## Young's modulus screening across crystals of space group P-3m1

Among 12 crystals of space group P-3m1, a crystal with a Young's modulus of 143.73 GPa ± 10.00 GPa is sought. Candidates are calculated one by one with PET-OMat-S in UPET.

Values of the formation energy from earlier calculations are given for each candidate in the table below.

```
candidate	formation energy (eV/atom)
Zr2WN3	-1.1780
CoPtTe2	-0.1379
Ti3Al2W3C4	-0.5009
PdPtTe4	-0.3861
Ti2CrN3	-1.3350
Ti4BS2N	-1.3447
Cu5AuSn6	-0.0564
CrGeTe2	-0.0150
Zr4BS2N	-1.4624
Hf4BS2N	-1.3796
CrMo5N6	-0.4960
Al6Co2CuIr3	-0.7145
```

For crystals of space group P-3m1, earlier results indicate that the Young's modulus is mostly lower when the formation energy is higher. This is used to select candidates.

Starting with Hf4BS2N gives 257.66 GPa. The value is above the target. The next candidate, Al6Co2CuIr3, has a higher formation energy (−0.7145 eV/atom) and gives 140.61 GPa. With a deviation from 143.73 GPa inside the tolerance, this crystal is the one sought.